Goal: find the strain along [100] under uniaxial stress at which Ba2RuSnO6 (P4/mmm) has a mean nearest-neighbour distance of 2.2043 Å, within 0.0008 Å. We use PBE calculations in VASP 6.6.1. The data set covers -2, -1, 0, +1 and +2 % and no other settings.

We start at 0 %. This gives 2.2170 Å. The last value was too high. It is known that stretching a crystal usually moves its atoms apart. The next run therefore uses -2 %, and the result is 2.2042 Å. That is within the tolerance. In total the search took two runs.